**The lattice parameter b of CoNiAs2 (Pmma) as a function of share of As replaced by P: locating the target**

This part of the work searches over share of As replaced by P for CoNiAs2 (Pmma) until its lattice parameter b matches 3.361 Å to within 0.009 Å, using LDA calculations in CP2K 2026.2. We can carry out the calculations at 0, 25, 50, 75 and 100 %, and at no other settings.

First up is the run at 50 %, which gives 3.442 Å. Too high so far. To see which way the value moves, we ran a second point at 25 % and got 3.497 Å. The value moved away from the target, so the next run is on the other side, at 75 %, giving 3.406 Å. Drawing a straight line through the last two results puts the target near 100 %. We ran the closest available setting, 100 %, and got 3.362 Å. This meets the target of 3.361 Å within the tolerance, and the search is finished.